Identifying a crystal with a prescribed maximum zone-centre phonon frequency without LO shift among crystals that contain aluminium

The question considered here is which of 13 crystals that contain aluminium reaches a maximum zone-centre phonon frequency without LO shift of 359.0 cm⁻¹ to within 20.0 cm⁻¹. Calculations in SevenNet 0.13.0 with SevenNet-l3i5 address it, candidate by candidate. For all candidates, the mean atomic mass is known in advance and is given below.

```
candidate	mean atomic mass (u)
Al2CuSe4 (spinel)	62
Y2ScAl2N5 (R3m)	35
TiAl3O6 (R3)	22
AlGaBi2 (P3m1)	129
AlNiCu2 (Heusler)	53
BaAl4PbTe8 (P422)	105
CrAl10W (P312)	42
Sm2TiAlO6 (P4/mmm)	47
Al2Cu3Ru3 (R-3m)	68
AlCuSnAs2 (Pmmm)	72
AlAuSb4O12 (P2/m)	50
Lu2YAlN4 (R3m)	65
TiAl2PbO6 (R32)	41
```

Among crystals that contain aluminium, a higher mean atomic mass has generally been found to accompany a lower maximum zone-centre phonon frequency without LO shift in earlier results. The selection of candidates is guided accordingly.

For Lu2YAlN4, the first crystal considered, the maximum zone-centre phonon frequency without LO shift comes out as 635.7 cm⁻¹. Since the result exceeds the target, the next candidate is chosen with a higher mean atomic mass. This is BaAl4PbTe8, with a mean atomic mass of 105 u, and its calculation yields 350.3 cm⁻¹. The deviation from the target lies within the tolerance. This crystal is accordingly the one sought, found after two runs.